# Setting the strain along [100] under uniaxial stress so that ZrHfAs2P2 (Pm) has the required transverse strain

Task: determine the strain along [100] under uniaxial stress for which the transverse strain of ZrHfAs2P2 (Pm) equals 0.628 % to within 0.060 %, using PET-MAD-S 1.6 calculations in UPET 0.3.1. Only -2.4, -1.2, +1.2 and +2.4 % may be used as settings for the runs.

The first run, at +2.4 %, gives -0.599 %. The value so far is too low. Since a crystal that is stretched in one direction usually shrinks across it, the next setting to try is -1.2 %, which gives 0.311 %. Linearly, the target would lie at about -2.5 %. The closest setting available is -2.4 %. It gives 0.629 %. That lies within the tolerance, and the search is complete after three runs.